Searching among crystals that contain hafnium for a prescribed effective hole mass

This search targets an effective hole mass of 0.783 mₑ, within 0.100 mₑ, among 13 crystals that contain hafnium. Each candidate is calculated separately with rev-vdW-DF2 in Quantum ESPRESSO.

The table lists the minimum direct gap for every candidate, taken from previous calculations.

| candidate | structure | minimum direct gap (eV) |
|---|---|---|
| ZrHf2S6 | P-3m1 | 1.47 |
| HfSn2SeS5 | P3m1 | 1.13 |
| Hf2SnS6 | C2/m | 1.23 |
| Zr3Hf2Se3S7 | P3m1 | 0.95 |
| HfS3 | P2_1/m | 1.19 |
| HfCdCl6 | R-3m | 3.71 |
| MgHf2GeO6 | R3 | 3.05 |
| HfSnSeS3 | P3m1 | 1.41 |
| ZrHfPtSe6 | R3 | 0.90 |
| ZrHf2Se6 | C2/m | 0.42 |
| ZrHfSn2Se4S4 | P3m1 | 0.91 |
| HfPtSe2S2 | Pm | 0.68 |
| HfSn4Se10 | P-3m1 | 0.75 |

The choice of the next candidate follows a trend seen in earlier results for crystals that contain hafnium: a larger minimum direct gap mostly accompanies a larger effective hole mass. We start with Hf2SnS6, which gives 0.643 mₑ. Too low: the next candidate needs a larger minimum direct gap. HfSnSeS3, at 1.41 eV, yields 0.318 mₑ. Against expectation, the value for HfSnSeS3 moved away from the target, showing that minimum direct gap is not all that counts. To raise the result, the search moves to a larger minimum direct gap with ZrHf2S6 (1.47 eV), which gives 0.709 mₑ. With the target of 0.783 mₑ met, this crystal is the one sought, found after three runs.